# The biaxial strain in the (001) plane at which KSbS2 (C2/c) reaches the minimum direct gap I was after

For KSbS2 (C2/c), I searched for the biaxial strain in the (001) plane that sets its minimum direct gap to 1.753 eV, within 0.004 eV, using PBE in VASP. Only the following settings could be computed: -0.75, 0, +0.75 and +1.5 %.

The first calculation, at -0.75 %, comes out at 1.694 eV.

Because I had started at an extreme setting and fallen short, there was only one direction left to go. I moved to +0.75 % and obtained 1.751 eV.

This falls within the tolerance, and I stopped there.